Crystals of space group C2/m screened by Young's modulus

The target was a Young's modulus of 78 GPa, within 10 GPa, among 12 crystals of space group C2/m. Each candidate was calculated separately with PET-OMAD-S in UPET 0.3.1. Before the search, the volume per atom of each candidate was known from earlier calculations. The values were these.

```
candidate	volume per atom (Å³)
Si	20.822
In2PdPt	17.768
Sn3Sb2Te6	31.611
BaSrAl8	22.346
Ba3SrLi4P4	23.986
Zr2Hf3N5	11.535
Hf2Ta5N7	10.704
Al6In	17.585
Sc3AlGa2N6	10.094
Na2LiCo3O6	8.885
Co2PdPtO4	10.059
Hf2TaC3	11.729
```

Earlier results for crystals of space group C2/m had shown that those with a larger volume per atom mostly had a lower Young's modulus. This guided the choice of candidates.

The first candidate was Sc3AlGa2N6, with a Young's modulus of 299 GPa. A result that high called for a larger volume per atom. The next candidate, Si, with a volume per atom of 20.822 Å³, gave 119 GPa. The linear estimate from the last two results pointed to a volume per atom of about 23.266 Å³, and Ba3SrLi4P4, whose volume per atom was 23.986 Å³, came closest of the remaining crystals. It gave 71 GPa. This crystal met the tolerance, and the search stopped after three runs.